A screen of films that contain strontium for a chosen surface energy

The aim was to identify which of 10 films that contain strontium had a surface energy of 0.56 J/m² within 0.01 J/m². Candidates were calculated one after the other with SevenNet-l3i5 in SevenNet.

For each candidate, the mean nearest-neighbour distance had been obtained in earlier calculations. These values are shown below.

| candidate | crystal structure | film | mean nearest-neighbour distance (Å) |
|---|---|---|---|
| BaSrO2(110) | P4/mmm | 5.4 Å | 2.48 |
| BaSrNF(11-20) | R3m | 7.7 Å | 2.45 |
| Sr2CrO4(001) | I4/mmm | 6.3 Å | 2.13 |
| SrVN2(010) | P2_1/c | 3.7 Å | 1.96 |
| Sr2TiSnO6(100) | I4/m | 11.3 Å | 2.06 |
| Sr2ScVO6(100) | I4/m | 8.3 Å | 2.00 |
| Ba2Sr2P2O(100) | I4/mmm | 7.2 Å | 2.82 |
| SrSi(001) | Cmcm | 12.2 Å | 2.83 |
| BaSrCuO3(010) | Imm2 | 4.0 Å | 2.10 |
| Sr2AlO4(001) | I4/mmm | 12.4 Å | 2.11 |

The selection relied on a trend observed earlier for films that contain strontium: where the mean nearest-neighbour distance was larger, the surface energy was mostly lower. The first candidate was BaSrO2(110), with a calculated surface energy of 0.29 J/m². Since the value fell short of the target, the next candidate was chosen with a smaller mean nearest-neighbour distance. The calculation for Sr2ScVO6(100) (2.00 Å) yielded 0.84 J/m². To lower the result, we selected Sr2CrO4(001), whose mean nearest-neighbour distance of 2.13 Å was larger, and obtained 0.52 J/m². A straight line through the last two results placed the target at a mean nearest-neighbour distance of about 2.11 Å. Of the remaining candidates, Sr2AlO4(001) came closest, with 2.11 Å, and gave 0.55 J/m². This crystal was accordingly the one sought, and no further candidates were examined after four runs.